Finding a crystal with a chosen defect formation energy among potassium vacancies

There are 15 potassium vacancies to choose from. We want one whose defect formation energy is 1.2 eV, within 0.1 eV, and we calculate one candidate at a time with MACE-MPA-0 in MACE. Earlier calculations give the outward shift of the neighbours of each candidate. The table below lists these values.

```
candidate,crystal structure,defect,mean outward shift of neighbours (Å)
CsKBr2,R-3m,"K vacancy, cell of 27 atoms",0.33
K2TaNbO6,Pm,"K vacancy, cell of 29 atoms",0.02
K3Mn2Cl7,I4/mmm,"K vacancy (12-fold site), cell of 23 atoms",0.02
KTaO3,cubic perovskite,"K vacancy, cell of 39 atoms",0.03
K2MgZnF6,Fm-3m,"K vacancy, cell of 29 atoms",0.06
KLuS2,R-3m,"K vacancy, cell of 27 atoms",0.02
KBrO3,R3m,"K vacancy, cell of 44 atoms",0.22
K3Ta2NbO9,P4/mmm,"K vacancy (site 2 of 2), cell of 29 atoms",0.02
KSnAs,P6_3mc,"K vacancy, cell of 23 atoms",0.00
KMgBi,P4/nmm,"K vacancy, cell of 23 atoms",-0.02
KAgGeF6,F-43m,"K vacancy, cell of 35 atoms",0.20
K2NbSbO6,Pmm2,"K vacancy, cell of 39 atoms",0.04
KPd2O3,R-3m,"K vacancy, cell of 23 atoms",0.05
KHgSb,P6_3/mmc,"K vacancy, cell of 23 atoms",0.00
KFe2As2,I4/mmm,"K vacancy, cell of 24 atoms",-0.03
```

We can make use of earlier results for potassium vacancies. In those, the outward shift of the neighbours and the defect formation energy mostly rise together, so a larger outward shift of the neighbours points to a higher defect formation energy.

We start the search with the K vacancy in K3Ta2NbO9 and obtain 3.6 eV. We are above the target, so the next crystal should have a smaller outward shift of the neighbours. The K vacancy in KMgBi fits, with -0.02 Å, and gives 1.3 eV. The K vacancy in KMgBi meets the target with 1.3 eV. The search ends after two runs.